One of 15 crystals that contain ruthenium is wanted whose density of states near the Fermi level is 0.271 states/eV per atom within 0.040 states/eV per atom. The density of states near the Fermi level comes from PW91 runs in SIESTA, one crystal per run.

Previous calculations provide the mean nearest-neighbour distance for each candidate, shown in the table.

```
candidate	structure	mean nearest-neighbour distance (Å)
Sr2TiRuS6	I4/m	2.53
ZrRu3	Cu3Au type	2.80
GaRu	CsCl type	2.63
TaRu	R-3m	2.74
TiIrRu2Si4	Pm	2.49
RuSi	R-3m	2.52
IrRu	R-3m	2.71
Sr2NbRuO6	P4/mmm	2.14
CuRu2	CdI2 type	2.63
AgIrRu2	C2/m	2.67
NiRu3Si3Ge	Pm	2.41
PtRu2	CdI2 type	2.64
ZrRuN2	P-6m2	2.24
Al3Cu2Ru5	P2/m	2.57
IrRu2	CdI2 type	2.68
```

Among crystals that contain ruthenium, a larger mean nearest-neighbour distance has mostly gone with a higher density of states near the Fermi level in earlier results, and the search uses this.

The first candidate is TiIrRu2Si4, with a density of states near the Fermi level of 0.440 states/eV per atom. Too high, so next comes a crystal with a smaller mean nearest-neighbour distance: NiRu3Si3Ge, at 2.41 Å. It gives 0.417 states/eV per atom. The value exceeds the target, so the next candidate has a smaller mean nearest-neighbour distance. ZrRuN2, at 2.24 Å, gives 0.721 states/eV per atom. Against the rule of thumb, the value for ZrRuN2 is further from the target. The mean nearest-neighbour distance is clearly not the whole story. Since that is too high, Sr2NbRuO6, with a smaller mean nearest-neighbour distance of 2.14 Å, is next. Result: 0.248 states/eV per atom. That is the crystal sought. Search complete after four runs.